**Finding the biaxial strain in the (100) plane that gives NiPtGe2 (Pm) the wanted mean nearest-neighbour distance**

The question is at which biaxial strain in the (100) plane the mean nearest-neighbour distance of NiPtGe2 (Pm) reaches 2.3987 Å, within 0.0010 Å. We answer it with PBEsol calculations in VASP 6.6.1. The set of possible runs is limited to -2.4, -1.2, 0, +1.2 and +2.4 %.

The first run, at 0 %, gives 2.4045 Å. The value so far is too high. We know that stretching a crystal usually moves its atoms apart, so the next setting should lie on the side that corrects this. That points to −2.4 %, which gives 2.3921 Å. If we draw a straight line through the last two runs, it reaches the target at about −1.1 %. The nearest setting we can use is −1.2 %, and that gives 2.3982 Å. Since this is within the tolerance of the target value, there is no need for another run.